### Finding the thickness of a film with (100) faces that gives Zn5Se2S3 (C2) a target band gap

The aim is to find the thickness of a film with (100) faces at which Zn5Se2S3 (C2) has a band gap of 1.424 eV, to within 0.040 eV. Calculations use LDA in CP2K. Relaxation of the structures was done earlier with PBEsol, not with the method used here. Calculations can be done at 4.3, 8.6, 13 and 17.3 Å only.

First run: 13 Å, giving 1.277 eV. This lies below the target. A second setting, 4.3 Å, is tried to find the direction. The result is 2.047 eV. The target is bracketed by 4.3 Å and 13 Å. A run at 8.6 Å, in between, gives 1.403 eV. This is within the tolerance, so the search ends.